Tuning the effective electron mass of CO2 (P3_221) by pressure

The task is to locate the pressure for which the effective electron mass of CO2 (P3_221) equals 1.158 mₑ, with a tolerance of 0.006 mₑ. All runs use PBEsol in GPAW 26.7.0. Runs can be carried out at 0, 2.5, 5, 7.5 and 10 GPa, and at no other settings.

For the first run, at 0 GPa, the value obtained is 1.206 mₑ. Because the opening run at the extreme end of the range already produced a value above the target, the search could move in one direction only. At 5 GPa the result was 1.143 mₑ.

Between 0 GPa and 5 GPa the value passes the target, so the calculation continues at 2.5 GPa, giving 1.171 mₑ. The target 1.158 mₑ falls between the results for 2.5 GPa and 5 GPa, which are adjacent settings. Both miss the tolerance. Closest: 2.5 GPa, at 1.171 mₑ. A straight line between the two results crosses the target near 3.7 GPa.